# Setting the volume per atom of Li2AuSb (F-43m) by variation of strain along [110] under uniaxial stress

The question addressed was at what strain along [110] under uniaxial stress the volume per atom of Li2AuSb (F-43m) would be 16.862 Å³, with a tolerance of 0.005 Å³. It was answered by a series of LDA calculations in SIESTA. Only the settings -0.75, 0, +0.75 and +1.5 % were accessible to the calculations.

A first calculation was carried out at 0 % and gave 16.896 Å³. The current value was too high, and because stretching a crystal usually gives it more volume, the search turned to the side this implied. At -0.75 % the result was 16.865 Å³. This met the target of 16.862 Å³ within the tolerance, and no further runs were made.